Calculations with r2SCAN in VASP 6.6.1 determine the band gap of 12 crystals of 5 elements, one at a time, until one comes to 3.173 eV, within 0.200 eV. Structures used here come from an earlier relaxation with PBEsol. Below, each candidate is listed with its known mean atomic mass.

| candidate | structure | mean atomic mass (u) |
|---|---|---|
| Sr3HfTiSnO9 | Amm2 | 50 |
| Hf4TiCrC2N4 | Amm2 | 74 |
| ZrTiSnPbO6 | Imm2 | 56 |
| KNaMn2Fe2As4 | Cmm2 | 58 |
| ScInSiGeO7 | P1 | 34 |
| Al5In3Sb4As2P2 | Cm | 74 |
| Zr2TaNbC2N2 | Pm | 64 |
| Li4TaNb2BiO12 | R3 | 40 |
| Cs2NaLiH4O4 | Cm | 30 |
| Ge3Sn3TeSe3S2 | Amm2 | 84 |
| Ti2TaNbV4Si8 | Amm2 | 50 |
| Mg2Sc2AlGaO8 | Pm | 26 |

The choice among crystals of 5 elements is guided by earlier results. Within crystals of 5 elements, a higher mean atomic mass mostly comes with a smaller band gap. For Zr2TaNbC2N2, the first candidate, the band gap comes out as 0.000 eV. Too low, so the search moves to a lower mean atomic mass. Cs2NaLiH4O4, with 30 u, gives 3.276 eV. The search ends with this crystal, which meets the target of 3.173 eV after two runs.